Calculations with PBEsol in GPAW 26.7.0 are used to determine the share of Si replaced by Ge at which SiO2 (Fd-3m) attains a band gap of 4.007 eV, to within 0.100 eV. The geometries on which these values rest were obtained earlier by relaxation with PBE. It should be kept in mind that the available settings are restricted to 0, 25, 50, 75 and 100 %, and no calculation can be performed between or beyond them.

The first run, at 25 %, gives 4.655 eV. As the result is too high and one run is not enough to tell the direction, we try 75 % next, which gives 3.179 eV. On a linear estimate based on the last two runs the target lies at roughly 47 %. Of the settings available, 50 % comes closest, and there the result is 4.066 eV. The value is within the tolerance, so the search stops at this point.

All of these calculations are gathered in the table that follows, in the order in which they were performed.

<table>
<tr><th>share replaced (%)</th><th>band gap (eV)</th></tr>
<tr><td>25</td><td>4.655</td></tr>
<tr><td>75</td><td>3.179</td></tr>
<tr><td>50</td><td>4.066</td></tr>
</table>